### Finding the biaxial strain in its plane that gives Sb4Te3Se3 (single layer) the wanted ionisation energy

The question addressed here is at which biaxial strain in its plane the ionisation energy of Sb4Te3Se3 (single layer) reaches 5.36 eV, within 0.03 eV, and calculations with GPAW at the PBEsol level are used to answer it. Before these calculations, all structures were relaxed using PBE. Calculations are available only at -3, -1.5, 0, +1.5 and +3 %, so the answer has to be drawn from these settings.

Starting at 0 %, one obtains 5.17 eV. The first value undershoots, and to learn which way to proceed a run at −3 % is added, which gives 4.83 eV.

The last two results, joined by a straight line, point to a setting of about +1.7 %. The nearest one, +1.5 %, gives 5.26 eV. Drawing a straight line through the last two points suggests roughly +2.5 %, so the run is made at the nearest setting, +3 %, which yields 5.34 eV. As this result falls within the tolerance around the target of 5.36 eV, the search stopped at this point.